## Finding the strain along [0001] under uniaxial stress that gives TaNb4N5 (P-6m2) a target mean nearest-neighbour distance

I wanted to find the strain along [0001] under uniaxial stress at which TaNb4N5 (P-6m2) has a mean nearest-neighbour distance of 2.226 Å, give or take 0.001 Å, and used PET-OMAD-S in UPET to get there. I can only run the calculations at -2, -1, 0, +1 and +2 %, so the answer has to come from one of those settings.

I started at 0 % and got 2.212 Å. The result so far is too low, and stretching a crystal usually moves its atoms apart. That points to +1 %, and the run there gave 2.219 Å. Linearly, the last two runs point to about +2.0 %. I used +2 %, the nearest available setting, which comes out at 2.226 Å. That falls inside the tolerance, and the search took three runs in total.